Selecting one of the crystals of space group P4/nmm by its effective hole mass

Which of 13 crystals of space group P4/nmm has an effective hole mass of 1.8 mₑ, within 0.1 mₑ? Candidates are calculated one at a time with PBE+D3(BJ) in VASP.

The table below gives the band gap of each candidate. All values come from earlier calculations.

| candidate | band gap (eV) |
|---|---|
| SrO | 3.2 |
| LaBiTe2O | 0.5 |
| BaBiS2F | 0.9 |
| CdSnO2 | 1.0 |
| LiHO | 4.4 |
| YIO | 3.4 |
| BaSnF4 | 3.5 |
| BiBrO | 2.2 |
| SrCaH4 | 0.4 |
| BiIO | 1.6 |
| ZnCdSn2O4 | 1.0 |
| MgSnO2 | 1.5 |
| BaO | 3.5 |

Among crystals of space group P4/nmm, a larger band gap mostly goes with a larger effective hole mass. This is known from earlier results. We use it to choose the next candidate. The first candidate is BiBrO, with an effective hole mass of 1.0 mₑ. Since the value is too low, LiHO is taken next for its larger band gap of 4.4 eV. The result is 1.8 mₑ. The crystal therefore meets the target. No further candidates were examined.